**Pressure as a handle on the basal-plane phonon-limited resistivity at 300 K of MoP (WC type)**

For MoP (WC type), the task is to tune the pressure until the basal-plane phonon-limited resistivity at 300 K is 10.9 μΩ cm to within 0.1 μΩ cm. The calculations were done with PBEsol in the unnamed code. Keep in mind that runs are only possible at 0, 2, 4 and 6 GPa, so the answer has to be one of those settings.

First run: 2 GPa, giving 11.2 μΩ cm.

The value is above the target, but a single run doesn't show the direction. A second run at 4 GPa gives 10.9 μΩ cm. That's within the tolerance, so the search is done.